**Finding a crystal with a chosen band gap among crystals of space group R3**

Our task is to find, among 11 crystals of space group R3, a crystal whose band gap is 3.33 eV, within 0.10 eV. We use AM05 in Quantum ESPRESSO and calculate one candidate after another. Before these calculations, the crystal structures had been relaxed with a different method, PBEsol.

Before we start, the table shows the known mean atomic mass of every candidate.

| candidate | mean atomic mass (u) |
|---|---|
| Na2TaNbO6 | 41.6 |
| Mg2TiGeO6 | 26.5 |
| LuAlGa2O6 | 43.7 |
| AlGa2InO6 | 37.7 |
| Co3Ni3Pd | 65.6 |
| AlGa3O6 | 33.2 |
| Li2TaNbSe6 | 76.2 |
| TiFe2PbO6 | 46.3 |
| AlIn3O6 | 46.7 |
| Co3PdPt3 | 124.1 |
| TiCd2SnO6 | 48.7 |

Here is a helpful pattern from earlier results: among crystals of space group R3, the band gap mostly falls as the mean atomic mass rises. So we let the mean atomic mass guide our choice.

We start with Co3Ni3Pd. Its band gap comes out as 0.00 eV. We are below the target, which points to a lower mean atomic mass. The next candidate is Mg2TiGeO6, with a mean atomic mass of 26.5 u, and it gives 3.32 eV. So this is the crystal we were looking for, and the search stops here after two runs.